## How the pressure can be chosen to give SiGe5 (P3m1) a required density

Our question concerns SiGe5 (P3m1): for which pressure is its density equal to 4.86 g/cm³, within a tolerance of 0.01 g/cm³? We answer it by calculation, using GPAW with PBEsol. Only the settings 0, 0.5, 1 and 1.5 GPa are available for the calculations.

A first calculation is made at 0 GPa. The result is 4.83 g/cm³.

The current value is too low. From physics we expect the following: pressure raises the density. Following this, we continue with 0.5 GPa and obtain 4.86 g/cm³.

The result meets the target of 4.86 g/cm³ within the tolerance, and no further runs are needed.